Using biaxial strain in the (0001) plane to adjust the density of Fe2Ni (P-3m1)

Our task is to find the biaxial strain in the (0001) plane that brings the density of Fe2Ni (P-3m1) to 8.53 g/cm³, within 0.03 g/cm³. Each trial is a calculation with CHGNet 0.3.0, run in the chgnet package. Only a fixed set of settings can be run: -3.6, -2.4, -1.2 and 0 %.

The first run, at 0 %, gives 8.21 g/cm³. Here the result is too low. Since stretching a crystal usually lowers its density, we can tell where to look rather than guess. The next run uses -1.2 %, and it yields 8.36 g/cm³.

Drawing a straight line through the last two results, we expect the target near -2.6 %. We run at -2.4 %, the closest setting available, and obtain 8.54 g/cm³. That value is near enough to the target, so we stop after three runs.